We look for a crystal among 12 gallium-doped crystals with a maximum gap near the Fermi level of 5.1 eV, to within 0.2 eV. Each run covers one candidate, with r2SCAN+rVV10 in the unnamed code. Earlier calculations give the following distance to the site's neighbours for the candidates:

| candidate | crystal structure | defect | mean distance to neighbours (Å) |
|---|---|---|---|
| ZrSiO4 | I4_1/amd | Ga-doped, cell of 36 atoms | 1.79 |
| ZnSnAs2 | I-42d | Ga-doped, cell of 32 atoms | 2.46 |
| In2Ge2O7 | Fd-3m | Ga-doped, cell of 44 atoms | 1.96 |
| MgCu2SiS4 | Pmn2_1 | Ga-doped, cell of 32 atoms | 2.26 |
| ZnCu2GeS4 | I-42m | Ga-doped, cell of 40 atoms | 2.28 |
| GeSb2Se4 | R3m | Ga-doped, cell of 28 atoms | 2.39 |
| BiFeO3 | R3c | Ga-doped, cell of 40 atoms | 2.00 |
| InS | Pnnm | Ga-doped, cell of 32 atoms | 2.44 |
| Al3InAs3P | Pm | Ga-doped, cell of 32 atoms | 2.44 |
| InSe | R3m | Ga-doped, cell of 28 atoms | 2.62 |
| AlPO4 | I-4 | Ga-doped, cell of 30 atoms | 1.82 |
| Ca2SnO4 | Pbam | Ga-doped, cell of 56 atoms | 2.06 |

For gallium-doped crystals, earlier results link a larger distance to the site's neighbours mostly to a smaller maximum gap near the Fermi level. The next candidate is chosen accordingly. We start with Ga-doped Al3InAs3P. Its maximum gap near the Fermi level comes out as 1.7 eV. Since the value is too low, we pick Ga-doped In2Ge2O7, whose distance to the site's neighbours is smaller at 1.96 Å. The result is 2.0 eV. The value falls short, so we choose a smaller distance to the site's neighbours. Ga-doped ZrSiO4, with 1.79 Å, gives 5.1 eV. The target of 5.1 eV is met, and the search ends with this crystal.